At which biaxial strain in the (0001) plane does the mean nearest-neighbour distance of Si3Ge5 (P3m1) come to 2.3866 Å, to within 0.0005 Å? Calculations with LDA in GPAW are used to find out. Permitted settings for the runs: 0, +0.5, +1 and +1.5 %.

The first run, at +0.5 %, gives 2.3903 Å.

The last value is too high. Because stretching a crystal usually moves its atoms apart, the search moves to 0 %. The result there is 2.3864 Å.

This is within the tolerance, and the search ends.

For exactly 2.3866 Å, interpolation between the runs gives a setting of about +0.026 %.